This search concerns 14 crystals of space group Cm that contain sulfur, of which one with an effective electron mass within 0.010 mₑ of 0.176 mₑ is to be found. Each candidate is evaluated separately in GPAW with PBEsol. The crystal structures used here had previously been relaxed with r2SCAN.

The table below lists the band gap of the candidates, as determined in earlier calculations.

\begin{tabular}{lr}
\hline
candidate & band gap (eV) \\
\hline
Mg5PbTeSe4S & 1.49 \\
Cd4TeSeS2 & 0.36 \\
ZnCd3TeSe2S & 0.51 \\
Zn3CdTeSe2S & 0.78 \\
K2Na2H4Se3S & 2.42 \\
Mg5Zn3Se4S4 & 1.78 \\
Zn3CdHg2S6 & 0.60 \\
MgCu2SiSe3S & 0.87 \\
PbSb2S3O3 & 1.74 \\
ZnCu2SiSeS3 & 0.94 \\
MgPb4Se2S3 & 0.61 \\
K2Na2H4SeS3 & 2.74 \\
CaCu2SiSeS3 & 1.38 \\
Zn3CdTeSeS2 & 0.39 \\
\hline
\end{tabular}

For crystals of space group Cm that contain sulfur, earlier results indicate that the effective electron mass is mostly larger where the band gap is larger. The candidates are chosen on this basis.

1. The search begins with MgCu2SiSe3S, giving 0.134 mₑ.
2. As the last result is too low, ZnCu2SiSeS3, with a larger band gap (0.94 eV), was calculated next and gave 0.167 mₑ.

The target of 0.176 mₑ is thereby met within the tolerance, and this crystal is identified as the one sought.